Using the biaxial strain in the plane normal to [111] to reach a target band gap for CdSe (zinc blende)

Using r2SCAN in the unnamed plane-wave code, we will search for the biaxial strain in the plane normal to [111] at which the band gap of CdSe (zinc blende) comes to 0.95 eV, allowing a deviation of 0.01 eV. In this tutorial, the only settings we can run are 0, +0.42, +0.83, +1.25, +1.67 and +2.08 %.

At +0.83 %, the first run comes out at 0.97 eV. Too high so far. One run is not enough to tell the direction, so the next calculation is at +1.67 %, giving 0.91 eV. Using a straight line through the two latest results, the estimate is about +1.11 %. The closest setting we can use is +1.25 %, and it yields 0.94 eV. That is within the tolerance of the target, so the search is finished.